### Tuning the density of Si7C (P-43m) by biaxial strain in the (001) plane

I wanted to know at which biaxial strain in the (001) plane the density of Si7C (P-43m) reaches 2.61 g/cm³, within 0.01 g/cm³. I answered this with calculations using LDA in GPAW. My runs can be set up at -4.5, -3, -1.5 and 0 % and nowhere else.

A first calculation at 0 % gives 2.56 g/cm³.

The current value is too low. From physics, stretching a crystal usually lowers its density. The next setting is therefore -1.5 %, and there the value is 2.61 g/cm³. This is within the tolerance, so I ended the search here.